Among 9 crystals that contain lead, which one has a longitudinal speed of sound of 3.51 km/s, to within 0.06 km/s? Candidates are calculated one after the other with LDA in CP2K 2026.2. Values of the volume per atom from earlier calculations are available for each candidate and are shown in the table below.

| candidate | structure | volume per atom (Å³) |
|---|---|---|
| SnPb3S4 | Cmmm | 24.1 |
| La3Pb | Cu3Au type | 30.9 |
| PbSe | rock salt | 27.1 |
| Sc3PbB | Pm-3m | 19.1 |
| SiGe2Pb | Pmm2 | 24.6 |
| SiGePbC | P3m1 | 18.6 |
| ZnPb2Te2S | P-3m1 | 26.1 |
| YCu2Pb | Heusler | 17.7 |
| Pb3Se2S | Immm | 26.2 |

Among crystals that contain lead, a larger volume per atom has mostly been found together with a lower longitudinal speed of sound in earlier results, and the search is directed accordingly. For SiGePbC, the first crystal considered, the calculation gives 4.91 km/s. The target has been exceeded, which calls for a larger volume per atom. The next candidate is Pb3Se2S, with 26.2 Å³, and the result is 3.53 km/s. This crystal meets the criterion, and no further candidates need to be examined.